The question addressed is which biaxial strain in the (11-20) plane brings the band gap of SnC (P6_3mc) to 0.95 eV, within 0.01 eV. Answers are obtained from PBEsol calculations carried out in Quantum ESPRESSO. Within this study, a crystal can be evaluated at -2.4, -1.6, -0.8 and 0 % only.

Starting at 0 %, one obtains 0.91 eV. The first run used the extreme setting, and the value it gave is too low. Only settings on one side of the range remain, so -1.6 % is tried next. It gives 0.99 eV.

Drawing a straight line through the two most recent points, one expects the target at roughly -0.80 %. The run at -0.8 %, the nearest available setting, gives 0.95 eV. With this result inside the tolerance, the search is complete after three runs.